For LiGaO2 (P4/mmm), a minimum optical phonon frequency of 147.6 cm⁻¹ is wanted, within 2.0 cm⁻¹. The strain along [100] under uniaxial stress that gives it is found from PBEsol calculations in Quantum ESPRESSO. Available settings: -3.6, -2.4, -1.2 and 0 %. No other settings can be run.

First, 0 % is tried. It gives 129.1 cm⁻¹. Too low a value was returned by the first run. That run had been made at an extreme setting. For this reason the remaining candidates all lie on one side, and -1.2 % is taken next. The result is 148.7 cm⁻¹.

This lies within the tolerance of the target. The search is finished after two runs. If the runs are interpolated, 147.6 cm⁻¹ is reached at about -1.13 %.